Looking through films that contain oxygen for a set ionisation energy

Here are 13 films that contain oxygen. We want one whose ionisation energy comes to 8.8 eV, within 0.2 eV. Candidates are calculated one after another with optB88-vdW in SIESTA. For each candidate, the band gap comes from earlier calculations. They are listed below.

| candidate | crystal structure | film | band gap (eV) |
|---|---|---|---|
| Rh2O3(0001) | R-3c | 9.2 Å | 0.444 |
| MgZn3O4(10-10) | – | 11 Å, Mg at the surface | 1.376 |
| BaSrPdO3(001) | – | 13 Å, Ba at the surface | 0.181 |
| HfO2(010) | P2_12_12 | 5.1 Å | 3.256 |
| ZnO(10-10) | wurtzite | 8.5 Å | 1.276 |
| Sr2PdO3(001) | – | 13 Å, Sr at the surface | 0.252 |
| ZrO2(001) | I4_1/amd | 13.3 Å | 2.960 |
| CuAgO(100) | P4_322 | 4.4 Å | 0.253 |
| Zn3CdO4(10-10) | – | 11 Å, Cd at the surface | 0.514 |
| CdSnO3(100) | C2/m | 5.8 Å | 0.999 |
| SrCaPdO3(001) | – | 13 Å, Ca at the surface | 0.508 |
| Cd2SnO4(010) | Pbam | 5.1 Å | 0.816 |
| SiO2(100) | P4_2/mnm | 6.4 Å | 4.349 |

Past calculations on films that contain oxygen point to a trend. A larger band gap mostly comes with a higher ionisation energy. This guides the choice of candidates.

The first calculation is for CdSnO3(100). It yields 7.1 eV.

That is too low, so the next candidate should have a larger band gap. The choice is ZrO2(001), whose band gap is 2.960 eV. It gives 5.9 eV.

The result for ZrO2(001) moved away from the target, against the rule of thumb. So the band gap is not all that counts. The search goes on. With the result below the target, SiO2(100) is calculated next, as its band gap of 4.349 eV is larger. This yields 8.9 eV.

That result is close enough to the target of 8.8 eV. The search ends with this crystal.